We ask at which biaxial strain in the (0001) plane the volume per atom of MoTeS (R3m) reaches 21.050 Å³, within 0.050 Å³, and answer with PBE+D3(BJ) calculations in VASP. We treat the settings as a discrete list: -1.2, 0, +1.2 and +2.4 %. A run at any value outside this list is not possible.

Our first setting is 0 %. It gives 20.358 Å³. The value so far is too low. Since stretching a crystal usually gives it more volume, we move to +1.2 %, which gives 20.692 Å³. If we draw a straight line through the last two results, it hits the target near +2.5 %. At +2.4 %, the nearest setting, we obtain 21.025 Å³. This is within the tolerance, so the search stops here.